The question for ZrO2 (P4_2/nmc) is at which biaxial strain in the (001) plane its band gap reaches 3.75 eV, within 0.04 eV. We are answering it with PBEsol calculations in FLEUR. The available settings are 0, +1.2, +2.4 and +3.6 %, and nothing in between can be run.

The first run, at +2.4 %, gives 3.50 eV.
That is too low, and one run doesn't tell us which way to go, so we tried +1.2 % next. It gives 3.75 eV.
This meets the target of 3.75 eV within the tolerance, and the search is finished.